We look for the strain along [0001] under uniaxial stress that brings the volume per atom of Zn2SeS (R3m) to 21.971 Å³, allowing a deviation of 0.010 Å³. Each run uses SevenNet-0 in SevenNet. The available settings are -0.8, 0, +0.8 and +1.6 %, and no other values can be run.

The first run, at -0.8 %, gives 21.808 Å³. The value so far is too low. Since stretching a crystal usually gives it more volume, the next setting to try is 0 %, which gives 21.889 Å³.

A linear estimate based on the last two runs gives about +0.81 %. Running at the nearest setting, +0.8 %, yields 21.969 Å³. This is within the tolerance of the target, so the search ends here.